We look for a crystal with a density of states near the Fermi level of 0.359 states/eV per atom, give or take 0.030 states/eV per atom, among 10 films that contain tantalum. The calculations use PBEsol in the unnamed code and are done for one candidate at a time.

The table below lists the mean nearest-neighbour distance for each candidate, taken from earlier calculations.

| candidate | crystal structure | film | mean nearest-neighbour distance (Å) |
|---|---|---|---|
| TaSi3Ge2C2(11-20) | P3m1 | 8.4 Å | 2.0344 |
| HfTa2Si6(001) | C222 | 6.6 Å | 2.5771 |
| Ti2TaBi(110) | – | 12 Å, Bi at the surface | 2.7765 |
| Ti3Ta2VC3(11-20) | – | 9 Å, V at the surface | 2.0434 |
| Ta10Al2B3P5(11-20) | – | 8 Å, Al at the surface | 2.3162 |
| Ta2NbSi2Ge4(001) | C222 | 6.7 Å | 2.6302 |
| ScTaC2(11-20) | R-3m | 7.9 Å | 2.1531 |
| TaAsP(010) | C2/m | 5.0 Å | 2.4353 |
| ZrTaNb2N4(11-20) | P3m1 | 4.5 Å | 2.0293 |
| TaNbRu2(110) | P4/mmm | 4.3 Å | 2.5953 |

We can be guided by a trend seen before in films that contain tantalum: those with a larger mean nearest-neighbour distance mostly have a higher density of states near the Fermi level.

1. Starting with Ti2TaBi(110), we find a density of states near the Fermi level of 0.872 states/eV per atom.
2. Too high. We therefore choose ScTaC2(11-20), whose mean nearest-neighbour distance is smaller (2.1531 Å), and find 0.346 states/eV per atom.

This crystal meets the requirement, and we stop here after two runs.